The aim here is to find the pressure at which the mean nearest-neighbour distance of Sr3SbN (Pm-3m) reaches 2.730 Å, within 0.002 Å. Calculations with PBEsol in Quantum ESPRESSO provide the answer. Because runs can only be performed at 0, 1, 2 and 3 GPa, the question comes down to choosing among these settings.

At 2 GPa, the opening run comes out at 2.745 Å.

It is known that pressure usually brings the atoms closer together. Since the value found so far is too high, the search shifts accordingly to 3 GPa, where the result is 2.730 Å. With that, the target of 2.730 Å is met within the tolerance, and two runs turned out to be enough.